A crystal with a chosen density from among crystals that contain zinc

This section follows a search among 17 crystals that contain zinc for a density of 6.25 g/cm³, within 0.10 g/cm³, in which the candidates are calculated one at a time with PBE in VASP 6.6.1.

The table below lists the mean atomic mass, already known, for each of the candidates.

| candidate | mean atomic mass (u) |
|---|---|
| K2ZrZnO4 (F-43m) | 37.3 |
| Ba3Nb2ZnO9 (P-3m1) | 53.8 |
| Zn5Te2SeS2 (C222) | 72.5 |
| Zn2CdO3 (C2) | 48.5 |
| Mg2Zn4Se5S (P3m1) | 61.4 |
| LiZnN (half-Heusler) | 28.8 |
| ZnSn2Te3 (P-3m1) | 114.3 |
| ZnHgPb6Te8 (P2/m) | 158.1 |
| Zn2InAgSe4 (I-42m) | 83.7 |
| Zn2SnO3 (Imm2) | 49.6 |
| MgZn3O4 (P3m1) | 35.6 |
| MnZnSO (P3m1) | 42.1 |
| ZnIn6SnN8 (P3m1) | 61.6 |
| MgZn3Cu2O6 (R3) | 37.0 |
| BaZnNF (P4/nmm) | 58.9 |
| VMnZn (Ama2) | 57.1 |
| Zn4Hg4Te3SeS4 (P3m1) | 103.4 |

Among crystals that contain zinc, a higher mean atomic mass has mostly gone together with a higher density in earlier results. The search makes use of this tendency.

A first calculation, for ZnSn2Te3, gives 6.38 g/cm³. As the last result is too high, we move to Zn4Hg4Te3SeS4, whose mean atomic mass is lower at 103.4 u, and obtain 6.26 g/cm³. This is the crystal that was sought, and the search ends here.